To find the biaxial strain in the (001) plane that gives Mg3Hg2Se5 (I-4m2) a volume per atom of 28.952 Å³ within 0.020 Å³, I ran MACE-MPA-0 calculations in MACE. The available settings for runs are -0.75, 0, +0.75 and +1.5 %, and no others.

At 0 %, the first run gives 28.702 Å³. The value so far is too low. Since stretching a crystal usually gives it more volume, the next run was +1.5 %, which gave 28.949 Å³. The result is within the tolerance. The search is finished after two runs.